The aim is to find, by calculation with r2SCAN in VASP 6.6.1, the pressure for which the lattice parameter c of AlGa3As2P2 (Cm) equals 6.76 Å within 0.01 Å. Calculations are available at 0, 1, 2 and 3 GPa and at no other settings.

At 0 GPa, the starting point, the result is 6.81 Å. With the current result too high, the next step follows from the fact that pressure usually shortens the lattice parameters. That step is 2 GPa, and its value is 6.76 Å. The target of 6.76 Å is thereby met within the tolerance, after two runs in all.